Using SevenNet-0 in SevenNet, we will calculate the bulk modulus of 14 crystals of space group P6_3/mmc one by one until we find one at 80 GPa, allowing a deviation of 7 GPa. Earlier calculations give the mean nearest-neighbour distance of each candidate, listed in the table below.

```
candidate   mean nearest-neighbour distance (Å)
CaAuAs                                   2.8011
Ta3Al3C5                                 2.0733
YInCd2O5                                 2.2017
BaTiTe3                                  3.0053
Zn2Al2O5                                 1.9391
Zn2Ga2O5                                 1.9731
Zn2In2O5                                 2.0418
Ti2Mo2SiC3                               2.1935
Ti2GaCo3                                 2.4754
ZrW3C2                                   2.2975
WMo2N3                                   2.1829
InTlS2                                   2.8142
ScTlS2                                   2.7610
Al                                       2.8507
```

Since earlier results for crystals of space group P6_3/mmc show that a larger mean nearest-neighbour distance mostly comes with a lower bulk modulus, the mean nearest-neighbour distance gives us a hint about where to look. To start, we calculate Ti2GaCo3 and obtain 187 GPa. The value lies above the target. A crystal with a larger mean nearest-neighbour distance is therefore next: Al, whose mean nearest-neighbour distance is 2.8507 Å. It gives 79 GPa. Here we have found the crystal we wanted, after two runs.